The aim is to find, among 10 crystals of space group I-42d, one with an elastic constant C13 of 75.1 GPa, give or take 2.0 GPa. Candidates are calculated one by one with PET-OMAD-S in UPET. Each candidate's mean nearest-neighbour distance is available from earlier work, summarised here:

| candidate | mean nearest-neighbour distance (Å) |
|---|---|
| BSi2As | 2.1078 |
| MgGeP2 | 2.3812 |
| GaAgSe2 | 2.4700 |
| InAgS2 | 2.4870 |
| TaSiC2 | 1.9505 |
| SiSnP2 | 2.3838 |
| NaInS2 | 2.5390 |
| ZnBi2S4 | 2.4612 |
| BeSnSb2 | 2.5318 |
| Ga2SbP | 2.4352 |

In earlier results for crystals of space group I-42d, a lower elastic constant C13 mostly came with a larger mean nearest-neighbour distance, so the mean nearest-neighbour distance serves as a guide. We start with SiSnP2. Its elastic constant C13 comes out at 37.3 GPa. The result is below the target. Moving to a smaller mean nearest-neighbour distance, we try BSi2As (2.1078 Å), which gives 71.2 GPa. Below target. Next is TaSiC2, chosen for its smaller mean nearest-neighbour distance (1.9505 Å), and it gives 167.2 GPa. The results so far, together with the search rule, narrow the wanted mean nearest-neighbour distance to between 1.9505 Å and 2.1078 Å. Unfortunately, no candidate left to try falls there, so the search ends here. The closest value we saw was 71.2 GPa, for BSi2As.